Searching among films with (100) faces for a crystal with a chosen net spin moment per atom

Which of 9 films with (100) faces has a net spin moment per atom of 0.87 μB, to within 0.08 μB? The net spin moment per atom is calculated for one candidate after another with LDA in CP2K 2026.2. The crystal structures used here had been relaxed beforehand with PBE. Earlier calculations already provide density of states near the Fermi level for all candidates, summarised in this table.

```
candidate     crystal structure    film  DOS within 0.2 eV of the Fermi level (states/eV per atom)
ZrCoH3(100)                Cmcm   3.5 Å                                                        0.4
TiVO4(100)                 Cmmm   6.5 Å                                                        0.2
FeNi6(100)                 C2/m   4.1 Å                                                        1.6
Mn2Al5(100)              P4/mbm  13.2 Å                                                        0.6
FeNi(100)                  C2/m   8.2 Å                                                        1.1
Fe2SiGe(100)               P2_1   4.6 Å                                                        0.7
Mn2FeGe(100)               Ama2   4.2 Å                                                        1.0
Mn2FeSn(100)               Ama2   8.6 Å                                                        1.0
VO2(100)                 rutile   6.9 Å                                                        0.5
```

For films with (100) faces, earlier results indicate that net spin moment per atom is mostly larger where density of states near the Fermi level is higher. The search uses this to pick candidates. The search begins with TiVO4(100), which gives 0.17 μB. The value lies below the target. A candidate with a higher density of states near the Fermi level is needed. Mn2Al5(100), at 0.6 states/eV per atom, gives 0.68 μB. From the last two results, a straight line points to a density of states near the Fermi level of about 0.7 states/eV per atom. Closest to that is Fe2SiGe(100), with 0.7 states/eV per atom, which gives 1.01 μB. With three runs completed, the search comes to an end without finding the wanted crystal. Both the results and the rule behind the search point to a density of states near the Fermi level between 0.6 states/eV per atom and 0.7 states/eV per atom. Among the candidates not yet computed, none has a value in that interval. The best result remains Fe2SiGe(100)'s, with 1.01 μB.